Among 8 crystals that contain calcium, we want one with a density of 4.338 g/cm³, accepting a deviation of up to 0.070 g/cm³. The candidates are run one by one with PBE+D3(BJ) in VASP 6.6.1. For each candidate we already know the mean atomic mass, as shown below.

```
candidate,mean atomic mass (u)
CaZnCl4 (P2/m),41.21
Ca6Bi3Br2Cl (P31m),88.56
CaZnAsI (P3m1),76.82
Ca2CdSnCl8 (P4mm),49.57
Ca4CI4 (I4/mmm),75.55
CaMgPCl (R3m),32.70
Ca3NCl3 (Pm-3m),34.37
CaCdBr4 (P2/m),78.68
```

Earlier results for crystals that contain calcium show that those with a higher mean atomic mass mostly have a higher density. We use this to guide the choice of candidates.

1. The first candidate is CaZnCl4, and its density comes out as 2.813 g/cm³.
2. Too low. We therefore moved to a higher mean atomic mass and took CaCdBr4, with 78.68 u. It yields 4.298 g/cm³.

That matches the target of 4.338 g/cm³ within the tolerance, and the search ends after two runs.